For MnFe4B2P (I4/mcm), we search for the biaxial strain in the (100) plane that gives a mean nearest-neighbour distance of 2.025 Å within 0.003 Å. The runs use CHGNet 0.3.0 in the chgnet package. Calculations are available only at -4.5, -3, -1.5 and 0 %.

Run one uses 0 % and gives 2.080 Å. The value so far is too high. Since stretching a crystal usually moves its atoms apart, the next run uses -3 %. It gives 2.038 Å.

A straight line through the last two points meets the target near -3.9 %. We take -4.5 %, the nearest setting, which gives 2.024 Å. The tolerance is met, and the search ends here.